The aim is to find the strain along [001] under uniaxial stress at which the band gap of SiPb2Se4 (P2_1/c) reaches 2.324 eV, within 0.005 eV. Calculations with HSE06@PBE in GPAW 26.7.0 are used to answer this. The calculations start from structures previously relaxed with r2SCAN. Because the runs were restricted to 0, +1, +2 and +3 %, intermediate settings are not considered here.

Starting at 0 %, the calculation returns 2.365 eV. Because the opening run at the extreme end of the range already produced a value above the target, the search could move in one direction only. At +2 % the result was 2.294 eV. According to a linear estimate from the last two runs, the target lies at about +1.2 %. A run at the nearest available setting, +1 %, gives 2.326 eV. After three runs, the setting +1 % yields 2.326 eV, which meets the target of 2.324 eV.